Using LDA in VASP, we searched for the pressure at which Co2NiGe6 (P-3m1) has a density of 8.468 g/cm³, within 0.030 g/cm³. Only 0, 3, 6, 9 and 12 GPa are available as settings for the runs.

We started at 9 GPa. This gives 8.323 g/cm³. The current result is too low. Because pressure raises the density, the search moved to 12 GPa, which gave 8.453 g/cm³. This lies within the tolerance, which ends the search after two runs.